## Adjusting share of O replaced by S to set the volume per atom of Li3AlGa2O6 (C2/m)

The question is at which share of O replaced by S the volume per atom of Li3AlGa2O6 (C2/m) equals 9.996 Å³, to within 0.400 Å³. It is answered by PBEsol calculations carried out in VASP. Runs are available only at the following settings: 0, 16.7, 50, 83.3 and 100 %.

The initial calculation at 0 % yields 8.595 Å³. The initial run, at the outermost available setting, gave a value that is too low. One side of the range is left. 16.7 % is tried next and yields 9.799 Å³. The search is terminated: the tolerance is satisfied after two runs.